For Ga3Ni2 (P-3m1), the biaxial strain in the (0001) plane is varied until the calculated density equals 7.759 g/cm³ within 0.020 g/cm³. All runs use r2SCAN in the unnamed code. Calculations are available only at the following settings: -1, 0, +1 and +2 %.

An initial run is made at +1 % and gives 7.871 g/cm³. At this stage the result is too high. It is known that stretching a crystal usually lowers its density. The search therefore moves to +2 %, where the value is 7.759 g/cm³. This is within the tolerance of the target, and the search ends.